Of 10 films that contain nitrogen, one is sought whose ionisation energy is 5.582 eV, within 0.050 eV. Runs use PBE in GPAW 26.7.0, one candidate after another. Relaxation of the structures was done first, with LDA. Earlier calculations give the band gap of each candidate, as listed below.

```
candidate             crystal structure                    film  band gap (eV)
BN(11-20)                      wurtzite                   3.8 Å           2.14
Al2Ga2In2As5N(11-20)                  –   8 Å, N at the surface           1.02
Ga3As2N(10-10)                        –  10 Å, N at the surface           0.23
Si2N2O(010)                      Cmc2_1                   8.2 Å           3.21
Si15Sb2N18(0001)                      –  7 Å, Sb at the surface           1.58
AlN(10-10)                     wurtzite                   8.0 Å           2.62
Si15P2N18(0001)                       –   7 Å, P at the surface           1.48
ScAlN2(110)                      P4/mmm                  12.8 Å           1.22
Si15As2N18(0001)                      –  7 Å, As at the surface           1.22
Si3N4(0001)                           –   7 Å, N at the surface           1.92
```

Among films that contain nitrogen, a larger band gap has mostly gone with a higher ionisation energy in earlier results. The search uses this as a guide, within films that contain nitrogen.

Si2N2O(010) is calculated first and gives 6.263 eV. That is too high, so next comes a crystal with a smaller band gap: AlN(10-10), at 2.62 eV. It gives 5.585 eV. This is the crystal in question, and the search ends.